Which of 9 crystals of space group Immm has a volume per atom of 10.534 Å³, within 0.500 Å³? We calculated the volume per atom with PBE in the unnamed plane-wave code, one candidate at a time. The mean atomic mass of each candidate is already known and is listed below.

| candidate | mean atomic mass (u) |
|---|---|
| TiSi3O8 | 21.68 |
| TiSn3O8 | 44.33 |
| Zr2TiSe6 | 78.24 |
| TiGe3O8 | 32.81 |
| CuAg5Sn2 | 105.04 |
| GeSnO4 | 42.56 |
| Fe2Ni5 | 57.88 |
| Sc3Ga2N5 | 34.43 |
| Cd3Se2S | 87.87 |

Among crystals of space group Immm, a higher mean atomic mass has mostly been found together with a larger volume per atom in earlier results, and the selection of candidates was guided accordingly.

The search started with Fe2Ni5, whose volume per atom comes out as 11.148 Å³. To lower the result, we selected a crystal with a lower mean atomic mass: GeSnO4, at 42.56 u. Its calculation yields 11.179 Å³. The outcome for GeSnO4 does not follow the rule of thumb, suggesting that the mean atomic mass accounts for only part of the variation. Since the result is too high, Sc3Ga2N5, whose mean atomic mass is lower at 34.43 u, was calculated next, giving 10.812 Å³. The result lies within the tolerance, and this crystal is therefore the one sought.